At which biaxial strain in the (0001) plane does the density of TiS2 (CdI2 type) come to 3.405 g/cm³, within 0.010 g/cm³? This is determined with LDA in SIESTA 5.4.2. Calculations are available for -1.5, 0, +1.5 and +3 % only.

A first run at 0 % gives 3.567 g/cm³.

The result is too high, and stretching a crystal usually lowers its density. The next setting is therefore +1.5 %, for which 3.486 g/cm³ is obtained.

A linear estimate from the last two runs places the target at about +3.0 %, so the nearest available setting, +3 %, is used. It gives 3.408 g/cm³.

The target is thus met within the tolerance after three runs.